The aim is to find the biaxial strain in the plane normal to [001] that brings the pressure of VO2 (rutile) to -7.5 GPa, within 0.2 GPa. We answer this with r2SCAN in the unnamed plane-wave code. The available settings are limited to -2.55, +2.56, +2.96, +3.92 and +4.64 %.

We start at +2.56 % and obtain -6.9 GPa. So far the result is too high. From physics, stretching a crystal lowers the pressure in it. This points to +2.96 %, and the run gives -7.8 GPa. The search ends without a match. The neighbouring settings +2.56 % and +2.96 % bracket the target of -7.5 GPa, yet both results lie outside the tolerance. +2.96 % comes closest, at -7.8 GPa, and a straight line between the two results crosses the target near +2.83 %.